**Which of the point defects in crystals that contain rubidium has the target maximum gap near the Fermi level?**

The aim is to find, among 10 point defects in crystals that contain rubidium, one whose maximum gap near the Fermi level is 2.5 eV to within 0.1 eV. Each candidate is calculated in turn with PBE, using the unnamed code.

Below is the distance to the site's neighbours of each candidate, as found in earlier calculations.

```
candidate    crystal structure                                                                defect  mean distance to neighbours (Å)
RbLuSO                     R3m                                            Cl-doped, cell of 28 atoms                           2.7990
Cs2RbF3                   Fmmm   Se-doped, −1.2% biaxial strain in the (110) plane, cell of 30 atoms                           3.3103
Cs2Rb2BrCl3               Pmm2                     8.33% Te, +0.8% biaxial strain in the (100) plane                           3.9762
Rb5CuSe3                 P-62m                                            Te-doped, cell of 27 atoms                           2.6902
RbNaH2O2                    Pm                                            Ba-doped, cell of 36 atoms                           3.0837
Rb2MnS2                   Ibam                                            Bi-doped, cell of 30 atoms                           2.8476
Rb2NiTe2                  Immm                                             P-doped, cell of 35 atoms                           2.2200
RbScO2                P6_3/mmc  Pb-doped, −4.5% biaxial strain in the (0001) plane, cell of 32 atoms                           2.3053
RbCa2AsSe                I-4m2                                             P-doped, cell of 25 atoms                           2.7555
Rb4Ni3Pd3S8                 C2                                            Al-doped, cell of 36 atoms                           2.3082
```

Earlier results for point defects in crystals that contain rubidium show that those with a larger distance to the site's neighbours mostly have a larger maximum gap near the Fermi level, which helps choose where to look next.

First up is P-doped RbCa2AsSe, with a maximum gap near the Fermi level of 0.2 eV.

That is too low, so a crystal with a larger distance to the site's neighbours is next: Cs2Rb2BrCl3 with 8.33% Te, whose distance to the site's neighbours is 3.9762 Å. It gives 3.0 eV.

Being too high, this points towards a smaller distance to the site's neighbours. The candidate Ba-doped RbNaH2O2, with a distance to the site's neighbours of 3.0837 Å, gives 2.5 eV.

That fits the target of 2.5 eV, so this crystal is the answer.